Selecting from films with (010) faces that contain nitrogen a crystal of given ionisation energy

Among 10 films with (010) faces that contain nitrogen, we look for one whose ionisation energy comes to 5.25 eV within 0.10 eV, calculating the ionisation energy with PBE in GPAW for one candidate after another. The geometries on which these values rest were obtained earlier by relaxation with PBEsol. As a starting point, the following table lists the band gap for each candidate, as known from earlier calculations.

| candidate | crystal structure | film | band gap (eV) |
|---|---|---|---|
| Ge2SiN4(010) | P2_1/m | 7.6 Å | 1.039 |
| ScAl2InN4(010) | – | 12 Å, Sc at the surface | 1.241 |
| Sc2GaN3(010) | Immm | 4.5 Å | 1.363 |
| YAl2InN4(010) | – | 12 Å, Y at the surface | 0.917 |
| ScAlIn2N4(010) | – | 9 Å, Al at the surface | 0.807 |
| ScGaN2(010) | Pmc2_1 | 11.8 Å | 1.638 |
| YScIn2N4(010) | – | 9 Å, Y at the surface | 1.387 |
| Zn2NCl(010) | Pna2_1 | 10.9 Å | 2.174 |
| Si2N2O(010) | Cmc2_1 | 11.0 Å | 3.262 |
| AlBN2(010) | Pmc2_1 | 15.0 Å | 2.098 |

The candidates are chosen with a rule drawn from earlier results for films with (010) faces that contain nitrogen, in which those with a larger band gap have mostly shown a higher ionisation energy.

The first candidate is Zn2NCl(010), whose ionisation energy comes out as 6.27 eV. The value is above the target, and the next candidate is therefore ScGaN2(010), whose band gap of 1.638 eV is smaller. Its result is 3.80 eV. Joining the last two results by a straight line suggests a band gap of about 1.953 eV for the target. Among the crystals not yet calculated, AlBN2(010), with 2.098 eV, lies nearest, and its result is 5.23 eV. That agrees with 5.25 eV within the tolerance, so this crystal is the one we were looking for.